Search among crystals of two elements for a given mean nearest-neighbour distance

Which of 10 crystals of two elements has a mean nearest-neighbour distance of 2.06 Å, within 0.03 Å? Runs with Tersoff in LAMMPS test one candidate at a time.

The table gives the known mean atomic mass of each candidate.

```
candidate  structure  mean atomic mass (u)
Si9Ge5            Cm                 43.99
SiC3            Imm2                 16.03
SiC               Cm                 20.05
SiO2            Ima2                 20.03
Si9Ge7            Pm                 47.57
Si5C            P2/m                 25.41
Si11Ge            C2                 31.80
Si2C           P-3m1                 22.73
Si2Ge3           R3m                 54.81
Si7Ge9            Pm                 53.14
```

Earlier data on crystals of two elements: mean atomic mass and mean nearest-neighbour distance mostly rise together. So a higher mean atomic mass points to a larger mean nearest-neighbour distance. This guides the selection.

The first candidate, Si9Ge7, gives 2.37 Å. Above the target. Next candidate: Si11Ge, with a lower mean atomic mass of 31.80 u. Result: 2.36 Å. Too high. So the next candidate has a lower mean atomic mass. This is SiO2, at 20.03 u. Result: 1.64 Å. A linear estimate places the target near a mean atomic mass of 26.90 u. The next candidate is Si5C (25.41 u), the closest of those remaining, with a result of 2.06 Å. This crystal meets the target. The search is complete.